# Locating a given formation energy among crystals that contain scandium

Among 12 crystals that contain scandium, a crystal with a formation energy of -2.2963 eV/atom, to within 0.2000 eV/atom, was sought. Candidates were calculated one after another with PBEsol, using CP2K. The following table records the mean nearest-neighbour distance of the candidates, taken from calculations made earlier.

| candidate | structure | mean nearest-neighbour distance (Å) |
|---|---|---|
| ScAlSb2 | P4/mmm | 2.88 |
| Sc4ZnPt | C2/m | 2.80 |
| ScZnInC2 | P-4m2 | 2.25 |
| CuScO2 | R-3m | 1.90 |
| LaScAl4 | F-43m | 2.94 |
| ScNbPb2O6 | P4/mmm | 2.15 |
| La2ScAlO6 | R-3 | 2.03 |
| ScTiPt2 | Amm2 | 2.66 |
| ScSbTe2S | Cm | 2.76 |
| Lu2YScO6 | R3 | 2.14 |
| ScInHgC2 | P-4m2 | 2.37 |
| ScIrSb | P-62m | 2.74 |

Earlier work on crystals that contain scandium had shown a general tendency for a larger mean nearest-neighbour distance to accompany a higher formation energy, and the search followed this tendency.

The first calculation, for ScAlSb2, yielded -0.3961 eV/atom.

As the value exceeded the target, the next candidate was ScInHgC2, whose mean nearest-neighbour distance was smaller at 2.37 Å. The result was 0.9311 eV/atom.

The result for ScInHgC2 moved away from the target, contrary to the rule of thumb, which showed that the mean nearest-neighbour distance was not the only factor. Being too high, the result led to the choice of CuScO2, a crystal with a smaller mean nearest-neighbour distance of 1.90 Å, which yielded -2.4176 eV/atom.

This crystal matched the target of -2.2963 eV/atom, and the search ended after three runs.